A search for density of states near the Fermi level among crystals that contain tantalum

Here we search 11 crystals that contain tantalum for a density of states near the Fermi level of 1.339 states/eV per atom, to within 0.020 states/eV per atom. Each candidate is calculated in turn with r2SCAN, using the unnamed code.

Each candidate's mean nearest-neighbour distance is available from earlier work, summarised here:

```
candidate	structure	mean nearest-neighbour distance (Å)
TaCuW2	P4mm	2.6949
Ta3WSi2	Fmm2	2.5762
TaO2	P4_2/mnm	2.0017
TiTa3C4	Pmmm	2.2042
TaNb	Cmmm	2.8623
HfTa2Si6	C222	2.5871
Ti3TaC4	Pm-3m	2.1828
HfTaCu2	P-6m2	2.7875
TaWMoAs3	P3m1	2.5629
TaVSi	P4/nmm	2.4932
Ti3TaAl2N2	P3m1	2.2728
```

The choice is guided by a trend seen earlier for crystals that contain tantalum: those with a larger mean nearest-neighbour distance tend to have a higher density of states near the Fermi level. The first candidate is Ta3WSi2, with a density of states near the Fermi level of 0.665 states/eV per atom. Since the value falls short, we turn to HfTaCu2, with a larger mean nearest-neighbour distance of 2.7875 Å. The result is 0.792 states/eV per atom. The result is below the target. Moving to a larger mean nearest-neighbour distance, we try TaNb (2.8623 Å), which gives 1.341 states/eV per atom. This is the crystal we were looking for, found after three runs.